Which of 11 crystals that contain tantalum has a transverse speed of sound of 3.125 km/s, within 0.060 km/s? We calculate the transverse speed of sound one candidate at a time with r2SCAN in the unnamed code.

Each candidate's volume per atom, taken from earlier calculations, is listed in the table.

| candidate | volume per atom (Å³) |
|---|---|
| TaAlIr2 (P4/mmm) | 14.612 |
| Ta2MoCN2 (Amm2) | 11.336 |
| TaAl3 (I4/mmm) | 15.640 |
| TaAgO3 (R-3c) | 12.120 |
| TaNbC (P-3m1) | 13.968 |
| TaNb2VC4 (I-4m2) | 10.724 |
| Ta2MoN3 (P-6) | 11.212 |
| TaRuWMo (F-43m) | 15.664 |
| Ta3Nb (P4/mmm) | 18.055 |
| TaMoN2 (P-6m2) | 10.449 |
| Ta3VC4 (Cmmm) | 10.640 |

The choice is guided by earlier results for crystals that contain tantalum: those with a larger volume per atom mostly have a lower transverse speed of sound.

For Ta3Nb, the first candidate, the transverse speed of sound is 1.997 km/s. The value is too low. TaAlIr2, with a smaller volume per atom (14.612 Å³), gives 2.933 km/s. A straight line through the last two results puts the target at a volume per atom of about 13.906 Å³. Of the remaining candidates, TaNbC (13.968 Å³) comes nearest and gives 3.418 km/s. The search ends without a match. The results so far and the guiding rule place the wanted volume per atom between 13.968 Å³ and 14.612 Å³, but no untried candidate falls in this interval. The closest result is that of TaAlIr2, at 2.933 km/s.